The task is to determine the share of Ga replaced by Al that brings the band gap of Ga3InO6 (Cm) to 1.63 eV ± 0.07 eV, by calculations with PBEsol in CP2K 2026.2. The geometries come from an earlier relaxation with PBE. Results can be obtained at 0, 16.7, 66.7, 83.3 and 100 %, but not at intermediate settings.

At 66.7 %, the starting point, the result is 2.43 eV. Since the value is too high and one run cannot indicate the direction, 83.3 % is tried next and gives 2.64 eV. A linear estimate from the last two results puts the target near 3 %. The closest setting available, 0 %, gives 1.44 eV. A straight line through the last two runs reaches the target at about 13 %. The nearest available setting is 16.7 %, which gives 1.64 eV. With the target at 1.63 eV, the result falls within the tolerance. The search therefore stops.